Sought: the biaxial strain in the (001) plane that gives Mg2SiO4 (spinel) a basal-plane lattice thermal conductivity at 300 K of 35 W/(m K), within 1 W/(m K). All runs were made with PBEsol in VASP. No settings other than -1.6, -0.8, +0.8 and +1.6 % were considered in the calculations.

The search is started at +0.8 %, where 27 W/(m K) is obtained.

As the value is too low and a single run gives no direction, a further run at -0.8 % is required. It gives 35 W/(m K). The deviation from the target is within the tolerance. The search was therefore closed.